### A step-by-step screen of crystals of space group P4/mmm that contain nitrogen for a wanted density of states near the Fermi level

Our question is which of 11 crystals of space group P4/mmm that contain nitrogen has a density of states near the Fermi level of 0.296 states/eV per atom, allowing a tolerance of 0.020 states/eV per atom. We calculate the density of states near the Fermi level with PBEsol in Quantum ESPRESSO 7.5, one candidate after another. The mean nearest-neighbour distance of each candidate is already known from earlier calculations, and the table below lists it.

```
candidate	mean nearest-neighbour distance (Å)
RuMoN2	2.1227
HfTaN2	2.2151
TiAlN2	2.0623
ZrHf3N4	2.2415
NbVN2	2.1223
ZrHfN2	2.2608
ZrNbN2	2.2316
HfNbN2	2.2182
HfVN2	2.1640
ZrNbCN	2.2388
Hf2CN	2.2757
```

To choose among the candidates, we rely on earlier results for crystals of space group P4/mmm that contain nitrogen. In those, a larger mean nearest-neighbour distance has mostly been accompanied by a lower density of states near the Fermi level.

1. To get started, we calculate ZrNbCN and obtain 0.357 states/eV per atom.
2. Since the result is too high, the next candidate should have a larger mean nearest-neighbour distance. ZrHfN2, at 2.2608 Å, gives 0.308 states/eV per atom.

Since this result falls within the tolerance, we have found the crystal that matches 0.296 states/eV per atom, after two runs.